In this exercise I search 13 crystals that contain chlorine for a band gap of 3.03 eV, within 0.20 eV, calculating one candidate at a time with HSE06 in VASP. For the structures themselves I relied on a prior relaxation with PBE.

For each candidate I already have the mean atomic mass, shown in the table below.

```
candidate           structure  mean atomic mass (u)
CsRbZrCl6               F-43m                  58.0
Cs2Au2I3Cl3              Fmm2                 114.7
K2ReICl5                 I4mm                  63.2
LiCl                rock salt                  21.2
Li4BrCl3                 R-3m                  26.8
BaSbCl                     Cc                  98.2
K2InAgCl6               Fm-3m                  51.4
NiH4BrClO2                 Cm                  23.3
Na2ClF                 P4/mmm                  25.1
YClO                   P4/nmm                  46.8
Bi4PClO4                 C2/m                  96.6
CsPbCl3      cubic perovskite                  89.3
CdHgSbCl                 P3m1                 117.6
```

Among crystals that contain chlorine, earlier results show that a higher mean atomic mass mostly comes with a smaller band gap. So I use the mean atomic mass to decide which candidate to try. I start with Na2ClF. The calculation gives 6.84 eV. Since the value is too high, I move to CsPbCl3, whose mean atomic mass is higher at 89.3 u. The result is 2.91 eV. That fits 3.03 eV within the tolerance, and the search ends after two runs.